## Choice of biaxial strain in the (100) plane for a set volume per atom of HfTi5N6 (C2/m)

The question is at which biaxial strain in the (100) plane the volume per atom of HfTi5N6 (C2/m) reaches 9.54 Å³, within 0.04 Å³. Calculations with r2SCAN in VASP answer it. Runs are available only at the following settings: -2.4, -1.2, 0, +1.2 and +2.4 %.

The first run, at 0 %, gives 9.92 Å³. It is known that stretching a crystal usually gives it more volume. The value reached so far is too high. The next run therefore uses -2.4 %. Its result is 9.55 Å³. This lies within the tolerance, and the search ends.